**Dependence of the density of Na3SbS4 (I-43m) on share of Na replaced by K**

The share of Na replaced by K at which the density of Na3SbS4 (I-43m) reaches 2.71 g/cm³, within 0.01 g/cm³, is determined from r2SCAN calculations performed with the unnamed code. The accessible settings were limited to 0, 33.3, 66.7 and 100 %, and no intermediate values were considered.

An initial run at 33.3 % yields 2.77 g/cm³.

The result is too high. Since a single run does not indicate which direction to take, a further calculation at 0 % is made, yielding 2.87 g/cm³.

From a straight line through the two most recent results, the target is expected at about 53 %. At 66.7 %, the nearest available setting, 2.71 g/cm³ is obtained.

With this value, the target of 2.71 g/cm³ is reached within the tolerance after three runs, and the search was stopped.

A complete list of the runs, in order of execution, is provided in the following table.

| share replaced (%) | density (g/cm³) |
|---|---|
| 33.3 | 2.77 |
| 0 | 2.87 |
| 66.7 | 2.71 |